Target: mean nearest-neighbour distance of 2.511 Å, tolerance 0.030 Å, among 14 crystals that contain silicon. Mean nearest-neighbour distance is computed per candidate, using r2SCAN in the unnamed code.

Mean atomic mass, already available, per candidate:

```
candidate   structure  mean atomic mass (u)
SiSn5C6          P31m                  57.8
ZrSi2O6          C222                  27.0
InPt5Si        P4/mmm                 159.8
SiGe3           P-3m1                  61.5
Ni8Si7Ge           Pm                  46.2
LaYSiGeO7          P1                  40.0
NiSiGe         P4/nmm                  53.1
TiNb2Si2       P4/mbm                  58.0
Zr2Ti2SiGe       P4mm                  63.1
Si6GeSnC4          Cm                  34.0
Ta6Si2B         P-62m                 128.1
Mg4SiSn3N8       P3m1                  37.1
Y5Si3C       P6_3/mcm                  60.1
WSi2           P6/mmm                  80.0
```

Guide for the selection: in earlier results for crystals that contain silicon, mean atomic masses and mean nearest-neighbour distances mostly rise together.

Starting with Mg4SiSn3N8, the mean nearest-neighbour distance comes out as 1.938 Å. Result too low. Next candidate WSi2, mean atomic mass 80.0 u, higher than before. Result 2.513 Å. This crystal is the one the search was looking for.